Goal: a volume per atom of 13.262 Å³ (within 0.020 Å³) for CoNiPd2Si4 (Pm), reached by changing the biaxial strain in the (001) plane. Calculations were done with r2SCAN in VASP 6.6.1. The possible settings were -3, -2, -1 and 0 %, and runs were restricted to these.

Starting at -2 %, we obtained 12.921 Å³.

Because stretching a crystal usually gives it more volume and the last result was too low, the next setting followed directly: 0 %. Its run gave 13.252 Å³. That result met the target of 13.262 Å³, and no further runs were made.